### Matching the density of states near the Fermi level of FeNi (Fmmm) to a target through the share of Ni replaced by Cu

We searched for the share of Ni replaced by Cu that brings the density of states near the Fermi level of FeNi (Fmmm) to 0.97 states/eV per atom within 0.01 states/eV per atom, using PBEsol in the unnamed code. We can run at 0, 6.25, 12.5 and 25 % and at no other setting.

First result: 0.93 states/eV per atom, at 12.5 %. The value is too low. With only one point, the direction is unclear, so we try 25 %, which gives 0.87 states/eV per atom. From a straight line through the last two runs, the estimate is 4.2 %. The run at 6.25 %, nearest to it, gives 0.97 states/eV per atom. That matches 0.97 states/eV per atom within tolerance, so the search stops here, after three runs.